Which of 13 crystals that contain sodium has a Debye temperature of 425 K, within 20 K? This was determined by calculating the Debye temperature of one candidate at a time in SIESTA with PBEsol. For each candidate, the mean atomic mass is already available:

| candidate | mean atomic mass (u) |
|---|---|
| KNaH2 (P4/mmm) | 16.0 |
| Na3AsSe4 (I-43m) | 57.5 |
| NaZn3 (Cu3Au type) | 54.8 |
| KNaI2 (R-3m) | 79.0 |
| NaLi2As (Heusler) | 27.9 |
| Rb2NaYCl6 (Fm-3m) | 49.6 |
| Na2PdAs2 (Cmcm) | 60.4 |
| BaNa4S2Cl2 (P4/mmm) | 40.5 |
| KNa (CsCl type) | 31.0 |
| NaH (rock salt) | 12.0 |
| NaPb3 (Cu3Au type) | 161.1 |
| Na3IO (Pm-3m) | 42.4 |
| NaLi3H4 (Pmmm) | 6.0 |

Previous results on crystals that contain sodium were used as a guide. For these, a higher mean atomic mass has mostly been accompanied by a lower Debye temperature.

Starting with BaNa4S2Cl2, a value of 193 K is found. As the result is below the target, NaLi3H4 was chosen next for its lower mean atomic mass (6.0 u). This gives 890 K. A linear estimate from the last two results places the target near a mean atomic mass of 29.0 u. The closest remaining candidate is NaLi2As, at 27.9 u, which gives 421 K. This crystal meets the tolerance and is the one that was looked for.